Among 9 crystals of space group P4/mmm that contain molybdenum, the task is to find one with a Fermi velocity of 2.5 ×10⁵ m/s, within 0.2 ×10⁵ m/s. The Fermi velocity is calculated with LDA in FLEUR, one candidate at a time. Structural relaxation was done in advance with PBEsol, and these calculations start from the relaxed structures. Below is a table of the candidates and their known mean atomic mass.

```
candidate  mean atomic mass (u)
TiRu2Mo                   86.49
AgMo3                     98.93
AlCo2Mo                   60.20
NbMo3                     95.19
PtWMo2                   142.71
TaW2Mo                   161.15
NbRu2Mo                   97.75
MnFeMo2                   75.67
TaMoCN                    75.73
```

Earlier results for crystals of space group P4/mmm that contain molybdenum show that those with a higher mean atomic mass mostly have a higher Fermi velocity. This guides the choice of candidates.

1. First, NbMo3 is calculated, giving 7.3 ×10⁵ m/s.
2. Since the value is too high, the next choice is AlCo2Mo, with a lower mean atomic mass of 60.20 u. The result is 2.5 ×10⁵ m/s.

With 2.5 ×10⁵ m/s, AlCo2Mo meets the target of 2.5 ×10⁵ m/s. This took two runs.